We look for the biaxial strain in the (100) plane at which NaLiMg2F6 (Amm2) has a minimum direct gap of 6.80 eV, within 0.02 eV, and run PBEsol calculations in Quantum ESPRESSO to find it. The data set contains runs at -2, -1, 0, +1 and +2 % only.

A first run at 0 % returns 6.91 eV. That is too high, and one run does not show which way to go, so a second run follows at +2 %. It gives 6.68 eV. From a linear estimate through the last two points, the target lies near +1.0 %. We take +1 %, the nearest setting, and get 6.80 eV. The result is close enough to the target, and no further run is needed.

The table below lists every run described above, in the order we made them.

```json
[
  {"strain (%)": 0, "minimum direct gap (eV)": 6.91},
  {"strain (%)": 2, "minimum direct gap (eV)": 6.68},
  {"strain (%)": 1, "minimum direct gap (eV)": 6.80}
]
```